# Biaxial strain in the (001) plane as a means to set the density of TiSiO4 (Pmmm)

The question is at which biaxial strain in the (001) plane the density of TiSiO4 (Pmmm) reaches 4.32 g/cm³, within 0.01 g/cm³. Calculations with PET-OMat-S in UPET 0.3.1 answer it. The available runs are limited to -3, -2, -1 and 0 %.

The first setting is 0 %. It gives 4.10 g/cm³. So far the value is too low. It is known that stretching a crystal usually lowers its density. The search therefore moves to -1 %, which gives 4.17 g/cm³.

A straight line through the last two points crosses the target at about -3.1 %. The run at -3 %, the nearest setting, gives 4.32 g/cm³. With 4.32 g/cm³ at -3 %, the target of 4.32 g/cm³ is reached.